We seek the biaxial strain in the (100) plane at which the density of NaFeO2 (C2/m) reaches 4.099 g/cm³ within 0.006 g/cm³, using calculations with SevenNet-l3i5 in SevenNet. Computations were restricted to 0, +0.8, +1.6 and +2.4 %.

We start at 0 %, which gives 4.183 g/cm³. The current value is too high, and stretching a crystal usually lowers its density. Accordingly, +1.6 % is tried next and yields 4.103 g/cm³. The target is met at +1.6 %, with 4.103 g/cm³, after two runs.